At what biaxial strain in the (100) plane does the density of TaMoSe4 (Cm) reach 7.87 g/cm³, within 0.02 g/cm³? Calculations with PBE+D3(BJ) in VASP are used to answer this. Results can be obtained at -2, -1, 0, +1 and +2 % and at no other setting.

A first run at 0 % gives 8.11 g/cm³. The last value was too high, and stretching a crystal usually lowers its density. Accordingly, +2 % is tried next and yields 7.86 g/cm³. This falls within the tolerance of the target, so the search ends. Exactly 7.87 g/cm³ would correspond, on interpolation between the runs, to about +1.92 %.